Matching a target elastic constant C13 among crystals that contain mercury

Calculations with Stillinger-Weber in LAMMPS 22 Jul 2025 were made for one candidate after another, to find among 9 crystals that contain mercury one with an elastic constant C13 of 32.5 GPa within 0.4 GPa.

The mean nearest-neighbour distance of each candidate was known from earlier calculations and is listed in the table below.

| candidate | mean nearest-neighbour distance (Å) |
|---|---|
| Hg8Te2Se3S3 (P3m1) | 2.600 |
| Zn3Hg5Se7S (R3m) | 2.524 |
| Cd6Hg2Te6SeS (R3m) | 2.679 |
| Cd2HgSe2S (P3m1) | 2.575 |
| Hg3TeSeS (P3m1) | 2.625 |
| ZnHg2Te3 (I-4m2) | 2.725 |
| Hg8Se3S5 (P3m1) | 2.553 |
| Cd3Hg3TeS5 (P3m1) | 2.549 |
| Hg2SeS (R3m) | 2.561 |

Among crystals that contain mercury, a larger mean nearest-neighbour distance had mostly gone with a lower elastic constant C13 in earlier results, and the candidates were chosen accordingly.

1. The search started with Cd3Hg3TeS5, for which the result was 40.0 GPa.
2. The value lay above the target. Cd6Hg2Te6SeS, with a larger mean nearest-neighbour distance of 2.679 Å, was calculated next and gave 29.8 GPa.
3. From the last two results, a straight line gave a mean nearest-neighbour distance of roughly 2.645 Å for the target. Hg3TeSeS, with 2.625 Å, was nearest among those left and gave 38.2 GPa.

After three runs, the search was closed with no crystal found. The guiding rule and the earlier results placed the mean nearest-neighbour distance of the wanted crystal between 2.625 Å and 2.679 Å. No candidate left to try lay in this interval. The nearest value obtained was 29.8 GPa, for Cd6Hg2Te6SeS.